We determine the share of Ni replaced by Co at which the mean nearest-neighbour distance of AlNi (CsCl type) reaches 2.4682 Å to within 0.0020 Å, using PBEsol calculations performed with GPAW 26.7.0. The available runs are restricted to settings of 0, 50, 75 and 100 %.

At 75 %, the first result is 2.4606 Å. The first value is below the target, and a single point cannot show the trend. A run at 0 % therefore follows, giving 2.4827 Å.

The straight line through the preceding two runs meets the target at roughly 49 %. At the nearest available setting, 50 %, the result is 2.4695 Å. The value thus meets the target of 2.4682 Å within the stated tolerance, and the search ends here after three runs.

A summary of all runs, arranged in the order in which they were made, is provided below.

| share replaced (%) | mean nearest-neighbour distance (Å) |
|---|---|
| 75 | 2.4606 |
| 0 | 2.4827 |
| 50 | 2.4695 |